At what biaxial strain in the (010) plane does the mean nearest-neighbour distance of ZrS2 (P2_1/c) come to 2.5249 Å, within 0.0009 Å? To find out, we ran PBEsol calculations in GPAW at several settings. The calculations can only be carried out at -1.6, -0.8, 0, +0.8 and +1.6 %, so the answer has to come from among these settings.

At +1.6 %, the first calculation yields 2.5129 Å. The first run used the setting at the very end of the range, and its result came out too low. That leaves only the settings on one side of it, so the next run used +0.8 %, which gave 2.5139 Å. The change was in the right direction but not large enough, so the next run at 0 % goes further and gives 2.5179 Å.

From a straight line through the previous two points, the target should lie at roughly -1.40 %. Running at the nearest setting, -1.6 %, gives 2.5317 Å. A straight line through the last two runs reaches the target at about -0.81 %. The nearest available setting is -0.8 %, and it gives 2.5249 Å. With 2.5249 Å at -0.8 %, the target of 2.5249 Å is met, and the search ends after five runs.